The aim here is to find the thickness of a film with (11-20) faces at which CoPd (WC type) attains a density of states near the Fermi level of 1.372 states/eV per atom, to within 0.002 states/eV per atom. The answer comes from calculations with PBEsol, run in the unnamed code. Calculations are available only at the following settings: 4, 5.3, 6.6 and 8 Å.

A first calculation at 5.3 Å yields 1.366 states/eV per atom. This is too low, and a single run does not show which way to go, so a second run is made at 6.6 Å. It gives 1.315 states/eV per atom. The last step went the wrong way, so the next run is at 4 Å, on the other side. It gives 1.371 states/eV per atom. With this result inside the tolerance, the search is complete after three runs.